Searching crystals that contain nitrogen for a target density

Looking among 11 crystals that contain nitrogen for a density of 4.9 g/cm³ within 0.3 g/cm³. Density is calculated for one candidate at a time, with PBE in Quantum ESPRESSO.

Each candidate with its known mean atomic mass:

```json
[
  {"candidate": "YSc2N3", "structure": "P-3m1", "mean atomic mass (u)": 36.8},
  {"candidate": "YGaInN3", "structure": "I4mm", "mean atomic mass (u)": 52.6},
  {"candidate": "Ge3N2", "structure": "R3m", "mean atomic mass (u)": 49.2},
  {"candidate": "Mo3N2", "structure": "R3m", "mean atomic mass (u)": 63.2},
  {"candidate": "NaCuSnN2", "structure": "P-4m2", "mean atomic mass (u)": 46.7},
  {"candidate": "TaRuN2", "structure": "P-6", "mean atomic mass (u)": 77.5},
  {"candidate": "CaAg2IN", "structure": "P4/mmm", "mean atomic mass (u)": 79.3},
  {"candidate": "TiNbN2", "structure": "P2/m", "mean atomic mass (u)": 42.2},
  {"candidate": "Hf3RuN4", "structure": "R-3m", "mean atomic mass (u)": 86.6},
  {"candidate": "In3NO3", "structure": "R-3m", "mean atomic mass (u)": 58.1},
  {"candidate": "GaAl3N4", "structure": "P3m1", "mean atomic mass (u)": 25.8}
]
```

The choice is guided by earlier results for crystals that contain nitrogen: where the mean atomic mass is higher, the density is mostly higher.

Start with TaRuN2. Its density is 11.6 g/cm³.

This is too high, so a crystal with a lower mean atomic mass is taken next: YSc2N3, whose mean atomic mass is 36.8 u. It gives 4.9 g/cm³.

It is within tolerance, so this is the crystal sought.